Goal: find, among 9 films with (100) faces, a crystal whose ionisation energy is 5.171 eV give or take 0.100 eV. Method: AM05, code: SIESTA 5.4.2, one crystal per run. We did not relax the structures again here. They come from an earlier relaxation with PBEsol. Earlier calculations give the band gap for each candidate, as listed below.

```
candidate          crystal structure                    film  band gap (eV)
Ba2CaB2O6(100)                  C2/m                   4.2 Å            2.7
Sr2Zn2AsPF2(100)                   –   8 Å, P at the surface            1.5
NbCrO4(100)                    I-4m2                   3.9 Å            0.4
SiGe(100)                       C2/c         9.6 Å, H-capped            1.1
Sr2Zn2BiAsF2(100)                  –  8 Å, Bi at the surface            0.2
InHO2(100)                    Pmn2_1                   4.9 Å            1.5
BaCaZr2O6(100)                  Imm2                  11.7 Å            3.8
HfTiO4(100)                  P-42_1m                   4.7 Å            3.7
Cd3Te2Se(100)                  I-4m2                   6.8 Å            1.6
```

Earlier results tell us that for films with (100) faces, the ionisation energy is mostly higher when the band gap is larger. That guides the choice here.

We start with SiGe(100), which gives 4.504 eV.

To bring the value up we choose a larger band gap: Cd3Te2Se(100) has 1.6 eV and gives 5.161 eV.

This is close enough to the target of 5.171 eV, and the search ends with this crystal after two runs.